# Which of the crystals that contain gallium has the wanted elastic constant C44

Among 11 crystals that contain gallium, which one has an elastic constant C44 of 49 GPa, within 2 GPa? SevenNet-l3i5 calculations in SevenNet are run for one candidate at a time.

From earlier calculations, the candidates have the following values of formation energy.

| candidate | formation energy (eV/atom) |
|---|---|
| Ga4C (R-3m) | 0.2004 |
| GdGaO3 (R3c) | -2.6247 |
| Ga5As4P (R3m) | -0.3593 |
| Ga4BiSb3 (P-4m2) | -0.0852 |
| GaW3C (Pm-3m) | 0.2473 |
| AlGaCo (half-Heusler) | -0.2883 |
| YAl2GaN4 (P-42m) | -1.0341 |
| Na3Sc3Ga2N6 (P-6) | -0.5773 |
| Al3Ga2Sb2P3 (R3m) | -0.3308 |
| GaWN2 (P6_3/mmc) | -0.1904 |
| NbGaPb2O6 (P4/mmm) | -1.7884 |

For crystals that contain gallium, earlier results indicate that the elastic constant C44 is mostly lower where the formation energy is higher. The search uses this to decide which candidate to try. The search starts with Ga4C. The result is 14 GPa. The result is below the target. NbGaPb2O6 has a lower formation energy (-1.7884 eV/atom) and is tried next. It gives 70 GPa. A linear estimate from the last two results gives a formation energy of about -1.0426 eV/atom. The nearest candidate left is YAl2GaN4 (-1.0341 eV/atom). Result: 61 GPa. A straight line through the last two results puts the target at a formation energy of about -0.0284 eV/atom. Of the candidates left, Ga4BiSb3 comes nearest, with -0.0852 eV/atom. It gives 20 GPa. A straight line through the last two points meets the target near a formation energy of -0.7564 eV/atom. Among those left, Na3Sc3Ga2N6 is nearest with -0.5773 eV/atom. Its result is 48 GPa. This crystal meets the target. Done.